I want to find which of 10 crystals of space group P4/mmm has a Drude plasma energy of 7.52 eV, within 0.10 eV. I calculate the Drude plasma energy one candidate at a time with r2SCAN in the unnamed plane-wave code. I list the Fermi velocity of each candidate here, as known from earlier calculations.

| candidate | mean Fermi velocity (×10⁵ m/s) |
|---|---|
| TiGa3 | 4.9 |
| TaCo2Rh | 3.6 |
| PtWMo2 | 6.3 |
| Ta2CuW | 3.1 |
| TiAl2Rh | 4.0 |
| Cu2RuMo | 3.6 |
| CoNiSn2 | 4.0 |
| NbRh | 6.4 |
| TaMo3 | 7.0 |
| TaAl2Cu | 6.8 |

In earlier results for crystals of space group P4/mmm, the Fermi velocity and the Drude plasma energy mostly rise together, with a higher Fermi velocity usually meaning a higher Drude plasma energy. This guides my choice.

My first calculation is for TaAl2Cu. The result is 5.11 eV. That is too low, so I take a crystal with a higher Fermi velocity: TaMo3, with 7.0 ×10⁵ m/s. It gives 7.46 eV. This crystal meets the target within the tolerance, and I stopped after two runs.